**A target Young's modulus among crystals with the Heusler structure**

We want to find, among 12 crystals with the Heusler structure, a crystal whose Young's modulus is 59.2 GPa, allowing 5.0 GPa. The Young's modulus is calculated for one candidate after another with LDA in VASP.

The table below gives the mean nearest-neighbour distance of the candidates, as found in earlier calculations.

```
candidate  mean nearest-neighbour distance (Å)
LiAlAg2                                 2.6707
LiCo2Si                                 2.3205
Li2AuPd                                 2.5467
TiInCu2                                 2.6412
Li2AgSn                                 2.7306
TiZnNi2                                 2.4812
LiAlCu2                                 2.4918
AlNi2W                                  2.5124
Ni2AuSn                                 2.6220
Mg2CdCu                                 2.8010
AgAuPd2                                 2.7087
TiAlNi2                                 2.5003
```

We are guided by earlier results for crystals with the Heusler structure, in which those with a larger mean nearest-neighbour distance mostly show a lower Young's modulus. We start with Ni2AuSn, which gives 92.7 GPa. We are above the target, so we move to a larger mean nearest-neighbour distance and take LiAlAg2 (2.6707 Å). The result is 104.5 GPa. Contrary to the rule of thumb, LiAlAg2 took us further from the target. The mean nearest-neighbour distance alone does not decide the outcome, and we carry on. Since the value is too high, we pick a candidate with a larger mean nearest-neighbour distance. That is Li2AgSn, at 2.7306 Å, which yields 59.8 GPa. This is the crystal we were looking for, and the search ends here.